**NbCl4 (C2/m): pressure needed for a given density**

For NbCl4 (C2/m), the question is which pressure gives a density of 3.37 g/cm³ within 0.01 g/cm³. Each run is a PBE+D3(BJ) calculation in VASP 6.6.1. The entries for this crystal cover 0, 0.5, 1 and 2 GPa and no other settings.

The first run, at 0 GPa, gives 3.20 g/cm³.

The value so far is too low. Since pressure raises the density, the next run uses 1 GPa, which gives 3.37 g/cm³.

The result lies within the tolerance, and the search stops here.